Among 12 crystals that contain antimony, one was sought whose density of states near the Fermi level came to 0.404 states/eV per atom, to within 0.020 states/eV per atom. The candidates were calculated one by one with PBE, using Quantum ESPRESSO 7.5. The mean nearest-neighbour distance of each candidate was known from earlier calculations and is listed in the following table.

| candidate | structure | mean nearest-neighbour distance (Å) |
|---|---|---|
| La2InAgSb4 | P-4m2 | 3.1724 |
| Ga3In2Sb4P | R3m | 2.6464 |
| Cd3Pt3SnSb | Pm | 2.7266 |
| Mn2BiSb | P-6m2 | 2.7881 |
| AlSb2AsP2 | P3m1 | 2.5255 |
| Ca2SnPb3Sb2 | P-4m2 | 3.4206 |
| Pt6PbSb | P4/mmm | 2.8713 |
| MnCu3Sb2 | P4mm | 2.6495 |
| AlInSbP | P3m1 | 2.5825 |
| CaZrSi2Sb2 | Imm2 | 2.7571 |
| HgSbSe2 | P3m1 | 2.7386 |
| Y2SbTe2S | P-3m1 | 2.9750 |

For crystals that contain antimony, earlier work had found that the density of states near the Fermi level tended to be higher when the mean nearest-neighbour distance was larger. This served as a guide in choosing candidates.

1. For CaZrSi2Sb2, the first candidate, the density of states near the Fermi level was 0.588 states/eV per atom.
2. The value lay above the target. The next candidate therefore had a smaller mean nearest-neighbour distance: AlSb2AsP2, with 2.5255 Å, which gave 0.089 states/eV per atom.
3. A straight line through the last two results put the target at a mean nearest-neighbour distance of about 2.6717 Å. Of the candidates left, MnCu3Sb2 came nearest, at 2.6495 Å, and it gave 0.402 states/eV per atom.

The crystal examined last was accordingly the one being looked for.